This section concerns the pressure needed for the lattice parameter a of HfZnP2 (R3m) to reach 4.0235 Å, within a tolerance of 0.0040 Å. I ran PBE calculations in GPAW at successive settings. Calculations can be carried out only at the following settings: 0, 1, 2 and 4 GPa.

I began at 0 GPa and obtained 4.0608 Å. Given that pressure usually shortens the lattice parameters, and that the value so far was too high, the appropriate next setting was 1 GPa. At this setting I found 4.0413 Å. From a linear estimate through the last two points, the target should lie at roughly 1.9 GPa. I chose 2 GPa as the nearest available setting, which gave 4.0231 Å. With this value inside the tolerance, I stopped the search after three runs in total.